### Finding a crystal with a chosen density among crystals that contain gallium

Which of these 13 crystals that contain gallium has a density of 11.42 g/cm³, within 0.30 g/cm³? The density is calculated for one candidate at a time with PET-MAD-S 1.6 in UPET.

Already known for all candidates is the mean atomic mass, listed below.

\begin{tabular}{lr}
\hline
candidate & mean atomic mass (u) \\
\hline
GaCuSi (P4/nmm) & 54 \\
AlGaIn2Se4 (I-42m) & 80 \\
GaAuAsP (R3m) & 93 \\
GaMo2 (P6\_3/mmc) & 87 \\
Ga2TeSeS (Cc) & 76 \\
Rb4NbGaF12 (P-3m1) & 41 \\
La2GaAu4Sb (R-3m) & 157 \\
Ga2S3 (Cc) & 47 \\
Sc6GaN7 (Immm) & 31 \\
AlGa2N3 (P-3m1) & 35 \\
Ga4InSb3As2 (R3m) & 91 \\
GaAgTeSe (Cm) & 96 \\
TaGa3 (I4/mmm) & 98 \\
\hline
\end{tabular}

In earlier results for crystals that contain gallium, the density was mostly higher where the mean atomic mass was higher. This helps decide which candidate to try.

The first candidate is AlGaIn2Se4. Its density comes out at 5.09 g/cm³. The last result sits below the target. Next comes La2GaAu4Sb, with its higher mean atomic mass of 157 u, and it gives 11.33 g/cm³. With 11.33 g/cm³, La2GaAu4Sb is close enough to 11.42 g/cm³. The search took two runs.